The task is to find the pressure at which SrTiGa2Pt2 (Imm2) has a mean nearest-neighbour distance of 2.6875 Å, to within 0.0008 Å. The calculations use PBE in VASP 6.6.1. Only the settings 0, 0.5, 1 and 2 GPa are available for runs.

The first run, at 2 GPa, gives 2.6717 Å. The value so far is too low. Since pressure usually brings the atoms closer together, the next run uses 0.5 GPa. It gives 2.6832 Å. From the last two runs, a linear estimate gives roughly -0.06 GPa. The nearest setting is 0 GPa, with a result of 2.6873 Å. The value is close enough to the target, so the search ends after three runs.